Using PBEsol in Quantum ESPRESSO 7.5, we searched for the biaxial strain in the (110) plane at which BaCu2O2 (I4_1/amd) has a density of 5.994 g/cm³, within 0.010 g/cm³. Only -3, -1.5, 0, +1.5 and +3 % are available as settings for the runs.

The run at 0 % gives 6.106 g/cm³. The current result is too high. Because stretching a crystal usually lowers its density, the search moved to +3 %, which gave 5.989 g/cm³. The target was 5.994 g/cm³, and this result is within the tolerance. The search ended after two runs. An interpolation between the runs places exactly 5.994 g/cm³ at about +2.87 %.